Which of the 12 crystals of space group C2 has a band gap within 0.200 eV of 4.857 eV? I calculated the candidates in turn with LDA, using Quantum ESPRESSO 7.5. For each candidate, the mean nearest-neighbour distance from earlier calculations is as follows.

| candidate | mean nearest-neighbour distance (Å) |
|---|---|
| Hf2SiGe3N8 | 1.8337 |
| HfSi2Ge3N8 | 1.7681 |
| W2MoSiGe5 | 2.5891 |
| Mo4As3P | 2.4742 |
| Cu2NCl | 2.0014 |
| Sc2AlGa2InN6 | 2.0869 |
| TeSe5 | 2.4915 |
| Si11Ge | 2.3374 |
| Ca2MgCdSi4O12 | 1.7264 |
| Si11Sn | 2.3488 |
| Si3SnO8 | 1.6411 |
| Si2GeO6 | 1.6275 |

The choice of the next candidate is guided by earlier results for crystals of space group C2, in which a larger mean nearest-neighbour distance mostly coincided with a smaller band gap.

Starting with Ca2MgCdSi4O12, the result is 4.257 eV. Since the result is below the target, I chose a crystal with a smaller mean nearest-neighbour distance, namely Si2GeO6 (1.6275 Å), which gave 4.823 eV. The result agrees with 4.857 eV, which identifies this crystal as the one sought.